The lattice parameter a of Tl3PBr6 (Fm-3m) is to reach 11.2004 Å, within 0.0100 Å, by a suitable choice of pressure. Calculations with PBE in VASP find it. We may compute the crystal at 0, 0.5, 1 and 1.5 GPa and at no other setting.

Start at 0 GPa: the result is 11.3023 Å.
So far the result is too high, and pressure usually shortens the lattice parameters. This points to 0.5 GPa, which gives 11.2015 Å.
Close enough to 11.2004 Å, within the tolerance. Done.